Target change in volume per atom among ruthenium-doped crystals that contain silicon

We want to find, among 10 ruthenium-doped crystals that contain silicon, one with a change in volume per atom of 1.722 %, give or take 0.100 %. Candidates are calculated one after another with PBEsol in VASP. The table below lists the distance to the site's neighbours for each candidate, taken from earlier calculations.

```json
[
  {"candidate": "CoNi3Si8", "crystal structure": "Pm-3m", "defect": "Ru-doped, cell of 48 atoms", "mean distance to neighbours (Å)": 2.3933},
  {"candidate": "Co3IrSi3Ge", "crystal structure": "R3", "defect": "Ru-doped, cell of 32 atoms", "mean distance to neighbours (Å)": 2.6034},
  {"candidate": "ReSi", "crystal structure": "P2_13", "defect": "Ru-doped, cell of 32 atoms", "mean distance to neighbours (Å)": 2.7121},
  {"candidate": "CoNiSi4", "crystal structure": "R-3m", "defect": "Ru-doped, cell of 24 atoms", "mean distance to neighbours (Å)": 2.3843},
  {"candidate": "Co4Si3Ge", "crystal structure": "R3", "defect": "Ru-doped, cell of 32 atoms", "mean distance to neighbours (Å)": 2.5894},
  {"candidate": "FeSi", "crystal structure": "P2_13", "defect": "Ru-doped, cell of 32 atoms", "mean distance to neighbours (Å)": 2.5708},
  {"candidate": "CoNiPdSi6", "crystal structure": "P3m1", "defect": "Ru-doped, cell of 36 atoms", "mean distance to neighbours (Å)": 2.4119},
  {"candidate": "FeCo2Si", "crystal structure": "Heusler", "defect": "Ru-doped, cell of 32 atoms", "mean distance to neighbours (Å)": 2.4964},
  {"candidate": "CoSi2", "crystal structure": "fluorite", "defect": "Ru-doped, cell of 24 atoms", "mean distance to neighbours (Å)": 2.4062},
  {"candidate": "NiPtIr2Si4", "crystal structure": "Pm", "defect": "Ru-doped, cell of 32 atoms", "mean distance to neighbours (Å)": 2.5785}
]
```

Among ruthenium-doped crystals that contain silicon, a larger distance to the site's neighbours has mostly gone with a smaller change in volume per atom in earlier results. We use this to choose the next candidate.

We start with Ru-doped CoNiPdSi6, which gives 1.212 %. Too low, then, so we look for a smaller distance to the site's neighbours and pick Ru-doped CoNiSi4 (2.3843 Å). The result is 2.546 %. From a straight line through the last two results, the distance to the site's neighbours we want is about 2.4013 Å. The nearest remaining candidate is Ru-doped CoSi2 (2.4062 Å), giving 2.303 %. The search has ended without a match. Going by the results so far and the rule that guided the search, the crystal we are after should have a distance to the site's neighbours between 2.4062 Å and 2.4119 Å, but none of the untried candidates falls in that range. The nearest result was for Ru-doped CoNiPdSi6, at 1.212 %.